Target: a volume per atom of 15.875 Å³ for HfNiSi (half-Heusler), within 0.080 Å³. To get there, the pressure is changed and each run is calculated in CP2K with PBE. Runs can be done only at 0, 4, 8 and 16 GPa.

Beginning with 16 GPa, the value comes out at 14.763 Å³.

So far the value is too low. Known from physics: pressure lowers the volume per atom. Next run uses 4 GPa and gives 15.720 Å³.

Not yet at the target, though the trend is right. At 0 GPa the result is 16.122 Å³.

Neither 0 GPa nor 4 GPa comes within the tolerance, though 15.875 Å³ lies between their results and no setting lies between them. Nearest: 4 GPa, with 15.720 Å³. Drawing a straight line between the results gives about 2.5 GPa.